# Finding the thickness of a film with (110) faces that gives SnS2 (I-42d) a chosen mean nearest-neighbour distance

The task: find the thickness of a film with (110) faces at which the mean nearest-neighbour distance of SnS2 (I-42d) comes to 2.3798 Å, within 0.0010 Å. The runs use MACE-MPA-0 in MACE 0.3.16. The choice of settings is fixed. Calculations can be done at 8.7, 10.9, 13 and 15.2 Å, and at no other values.

The first run, at 10.9 Å, gives 2.3710 Å.

This falls short of the target. A single point cannot show the way. At 15.2 Å, the second run gives 2.3871 Å.

The target lies between the results at 10.9 Å and 15.2 Å. So 13 Å, between the two, comes next. It gives 2.3803 Å.

Close enough. The target of 2.3798 Å is reached, and the search ends after three runs.